This search concerns MgBi2O5 (Cmcm) and its density. The target is 7.099 g/cm³, with a tolerance of 0.040 g/cm³. The setting to vary is the pressure, and the runs use PBEsol in VASP. Calculations are available only at 0, 3, 6 and 9 GPa.

The search starts at 9 GPa. The result is 7.559 g/cm³. The current value is too high. From physics, pressure raises the density. The search therefore moves to 6 GPa. This run gives 7.383 g/cm³. Drawing a straight line through the last two results gives about 1.2 GPa for the target. The nearest setting available is 0 GPa. It yields 6.994 g/cm³. A straight line through the last two runs reaches the target at about 1.6 GPa. The nearest available setting is 3 GPa. It gives 7.195 g/cm³. Settings 0 GPa and 3 GPa sit next to each other in the range. Their results bracket the target of 7.099 g/cm³. Yet both are outside the tolerance. We report 3 GPa as the closest, with 7.195 g/cm³. A linear estimate between them gives about 1.6 GPa.